# Adjusting the share of Si replaced by Ge to reach a wanted Debye temperature in Pd3PtSi4 (Cmc2_1)

The task is to find the share of Si replaced by Ge that brings the Debye temperature of Pd3PtSi4 (Cmc2_1) to 283.8 K, within 2.0 K. Each run is a calculation with PET-OMat-S in UPET 0.3.1. Only the settings 0, 25, 50, 87.5 and 100 % are available for the calculations.

At 0 %, the calculation gives 349.4 K. The first setting lies at the end of the range. Its value is too high. So the search continues on the one side that is left, with 25 %. This gives 333.6 K.

The last step went the right way, but not far enough. We continue to 50 %. This gives 310.0 K. A linear estimate from the last two runs gives about 78 %. The nearest setting we can use is 87.5 %. There the value is 283.6 K. The tolerance is met. The search took four runs.